Which pressure brings the volume per atom of AlGaPN (R3m) to 14.855 Å³, within 0.060 Å³? The answer is sought with PET-MAD-S 1.6 in UPET. Calculations are available only at the following settings: 0, 2.5, 5 and 10 GPa.

We start at 10 GPa and obtain 14.290 Å³. So far the result is too low. It is known that pressure lowers the volume per atom. The search therefore continues with 5 GPa and obtains 14.840 Å³. With this value inside the tolerance, no further runs are needed.